Using PBEsol in VASP, I searched for the strain along [100] under uniaxial stress at which the calculated volume per atom of Ba2SrTi3O9 (P4/mmm) equals 12.207 Å³ to within 0.010 Å³. Calculations can be carried out only at the following settings: -4.5, -3, -1.5 and 0 %.

The first run, at 0 %, gave 12.297 Å³. It is known that stretching a crystal usually gives it more volume. As my value so far was too high, I moved to -1.5 %, where the calculation gave 12.206 Å³. This lies within the tolerance around the target of 12.207 Å³, so I ended the search after two runs.